**The formation energy of crystals of four elements and the search for a match**

We look among 11 crystals of four elements for a formation energy of -0.910 eV/atom, within 0.080 eV/atom. The formation energy is computed for a single candidate at a time, using SevenNet-l3i5 in SevenNet.

Past calculations have worked out the volume per atom for each of these crystals. The table below collects them.

```
candidate,structure,volume per atom (Å³)
AlGaIn3P5,Cm,24.1
Mg4SiSnO8,F-43m,10.7
CaTaNb2O6,Amm2,12.9
ZrTi2TaN4,C2/m,10.5
Ti2VMo2N5,R3m,9.7
In3AsPN,P3m1,23.6
Nb2AlCN2,I4mm,10.5
Si2CSO,Cc,16.4
Hf2NbVN4,C2/m,10.8
Al8NiCuMo2,P4/mmm,17.5
CdSnTeSe,R3m,28.1
```

The choice follows a trend seen in earlier results for crystals of four elements. In these crystals, the formation energy mostly rises with the volume per atom. A larger volume per atom usually means a higher formation energy.

1. The first candidate is Al8NiCuMo2. Its formation energy comes out at -0.238 eV/atom.
2. The result is above the target. We turn to a crystal with a smaller volume per atom: CaTaNb2O6, at 12.9 Å³. Its result is -2.226 eV/atom.
3. Draw a straight line through the last two points. It reaches the target at a volume per atom of roughly 15.9 Å³. Si2CSO, at 16.4 Å³, is the closest match left. It gives -0.880 eV/atom.

This crystal is the one that was sought, and the search stops.